**Screening crystals that contain scandium by formation energy**

Using PBE in VASP, we calculate the formation energy of 13 crystals that contain scandium one at a time until one reaches -1.705 eV/atom, within 0.060 eV/atom. From earlier calculations, each candidate has the following mean nearest-neighbour distance:

| candidate | mean nearest-neighbour distance (Å) |
|---|---|
| ScInGeTe4 (Cccm) | 2.96 |
| ScAlGaN3 (Imm2) | 2.09 |
| Sc4GeSnTe8 (C222) | 2.91 |
| Sc2Al2InN5 (R-3m) | 2.17 |
| Li2Sc2Sn (P4/mbm) | 2.64 |
| LuScAl2O6 (R3) | 1.95 |
| Sc3GaN4 (P6_3mc) | 2.05 |
| ScCuTeO (Pmm2) | 2.21 |
| ScFeBi2O6 (Cm) | 2.00 |
| YSc6GaN8 (C2/m) | 2.20 |
| Sc2GaN3 (I4/mmm) | 2.17 |
| Sc2GaInS6 (P-3m1) | 2.54 |
| LaSc2 (cubic Laves) | 3.37 |

Earlier results for crystals that contain scandium show that those with a larger mean nearest-neighbour distance mostly have a higher formation energy. We use this to guide the choice. Our first choice, Sc2GaN3, yields -1.225 eV/atom. Since the value lies above the target, we move to a smaller mean nearest-neighbour distance and take LuScAl2O6, at 1.95 Å. It yields -3.245 eV/atom. A straight line through the last two results puts the target at a mean nearest-neighbour distance of about 2.12 Å. Of the candidates left, ScAlGaN3 comes nearest (2.09 Å), and it gives -0.965 eV/atom. A linear estimate from the last two results points to a mean nearest-neighbour distance of about 2.04 Å. We take Sc3GaN4, at 2.05 Å the closest remaining candidate, and obtain -1.374 eV/atom. The value is too high. Next comes ScFeBi2O6, whose mean nearest-neighbour distance of 2.00 Å is smaller, and it gives -1.746 eV/atom. With this crystal the search is complete after five runs, since it is the one we are looking for.